The goal is an extinction coefficient at 589 nm of 0.340, with a tolerance of 0.070. We go through 11 crystals that contain zinc one at a time and calculate the extinction coefficient at 589 nm with PBEsol in VASP 6.6.1. From earlier calculations, the band gap of every candidate is already known:

| candidate | structure | band gap (eV) |
|---|---|---|
| Zn2Cu4GeSnSe8 | Amm2 | 0.000 |
| ZnWSe4 | Pnc2 | 0.000 |
| ZnSnP2 | I-42d | 0.817 |
| Zn3Cd2TeS4 | R3m | 0.000 |
| ZnIn2SnSb4 | Pmm2 | 0.000 |
| Zn2Cu4SiGeSe8 | Amm2 | 0.000 |
| Mg3ZnSe2S2 | Cmm2 | 2.288 |
| Zn2SiO4 | I-42d | 2.715 |
| Mg5ZnO6 | P-6m2 | 2.575 |
| ZnS | rock salt | 0.000 |
| ZnGa2In2CuO8 | Pm | 0.000 |

For crystals that contain zinc, earlier results indicate that the band gap and the extinction coefficient at 589 nm mostly move in opposite directions. The search therefore picks candidates by their band gap.

1. For the first candidate, ZnIn2SnSb4, the calculation yields an extinction coefficient at 589 nm of 1.651.
2. This is too high, so the next candidate has a larger band gap: Mg3ZnSe2S2, at 2.288 eV. It gives 0.001.
3. Too low, so we turn to ZnSnP2, whose band gap of 0.817 eV is smaller. It gives 1.393.

The search ends here without a match. The results so far and the search rule place the wanted crystal at band gap between 0.817 eV and 2.288 eV, but none of the untried candidates falls in that range. The closest result is that of Mg3ZnSe2S2, at 0.001.